The task is to pick from 10 crystals that contain sulfur the one whose minimum direct gap is 4.0 eV, to within 0.1 eV. Each candidate in turn is calculated with HSE06@PBE, using GPAW. All crystal structures had been relaxed with PBEsol before these calculations.

The table gives the known mean atomic mass of each candidate.

| candidate | structure | mean atomic mass (u) |
|---|---|---|
| RbYS2 | R-3m | 60 |
| NaPt2S3 | R-3m | 85 |
| Zn2Be2Te3S | Cm | 70 |
| Lu2HgS4 | spinel | 97 |
| ZnHgS2 | P-4m2 | 83 |
| Ga2HgS4 | I-4 | 67 |
| CdHgS2 | Cm | 94 |
| Cd2PbS3 | Imm2 | 88 |
| AlAuS3 | Cc | 64 |
| ZnBeS2 | R3m | 35 |

Earlier results on crystals that contain sulfur show mean atomic mass and minimum direct gap moving in opposite directions in most cases. So a higher mean atomic mass points to a smaller minimum direct gap.

The first calculation, for Zn2Be2Te3S, gives a minimum direct gap of 2.1 eV. The value is too low. Next comes ZnBeS2, whose mean atomic mass is lower, at 35 u. It gives 4.5 eV. The result exceeds the target, so a higher mean atomic mass is needed. RbYS2 has 60 u and gives 4.1 eV. So this crystal is the one. The search took three runs.